### Finding the share of Ta replaced by Nb that gives TaCr2 (P6_3/mmc) a target lattice parameter c

We look for the share of Ta replaced by Nb at which TaCr2 (P6_3/mmc) has a lattice parameter c of 7.965 Å, within 0.001 Å, using PBEsol calculations in the unnamed plane-wave code. Calculations are available only at the following settings: 0, 25, 50, 75 and 100 %.

The first run, at 100 %, gives 7.994 Å. Starting at an extreme setting gave a value above the target. The remaining candidates therefore all lie on one side, and 75 % is tried next. The result is 7.986 Å. The linear estimate from the last two runs is about 9 %. We take 0 %, the nearest setting available, and obtain 7.965 Å. This lies within the tolerance of the target, so the search ends after three runs.